I want to know at what pressure the volume per atom of ZrSiO4 (Cmmm) comes to 10.400 Å³, within 0.030 Å³, and I determine this from MACE-MPA-0 calculations run in MACE. Runs are available only at 0, 3, 6 and 12 GPa.

At 6 GPa the result is 10.284 Å³. The value so far is too low. Since pressure lowers the volume per atom, I moved to 3 GPa, which gave 10.413 Å³.

The result is within tolerance of the target, so no further runs are needed. Total: two runs. Exactly 10.400 Å³ would need about 3.30 GPa, interpolated between the runs.